### Matching a set ionisation energy within sheets that contain selenium

The task is to find, among 8 sheets that contain selenium, the one with an ionisation energy of 6.11 eV within 0.02 eV. Calculations with HSE03 in VASP 6.6.1 treat the candidates one by one. The calculations use crystal structures relaxed beforehand with another method, r2SCAN. Each candidate already has a calculated band gap from earlier work, listed here:

```
candidate  band gap (eV)
ZrSn2Se6           0.847
ZrSn2Se5S          0.923
ZrSeS              1.379
SnSeS              1.545
GeSeS              0.593
Hf2Se3S            1.237
PtSnSe2S2          1.906
Sn3Se2S4           1.883
```

Earlier results for sheets that contain selenium show that those with a larger band gap mostly have a higher ionisation energy. This guides the choice of candidates.

The first result, for PtSnSe2S2, is 6.53 eV.

The result exceeds the target. The search moves to a smaller band gap and takes Hf2Se3S (1.237 eV), which gives 6.12 eV.

The search ends with Hf2Se3S, which gives 6.12 eV and so meets the target of 6.11 eV. It took two runs.